Using UPET and PET-OMAD-S, we sought the share of Sb replaced by P at which the lattice parameter b of Al5Sb4As (Cm) comes to 3.98 Å, with a tolerance of 0.02 Å. The possible settings are 0, 37.5, 62.5, 75 and 100 %, and no others.

The run at 100 % comes first and gives 3.90 Å. Since the first run was already at an end of the range and came out too low, all remaining settings lie on one side. 62.5 % is next and gives 4.03 Å.

A linear estimate from the last two runs puts the target at about 77 %, so we run the closest setting, 75 %, and get 3.97 Å. The result is within tolerance, which ends the search after three runs.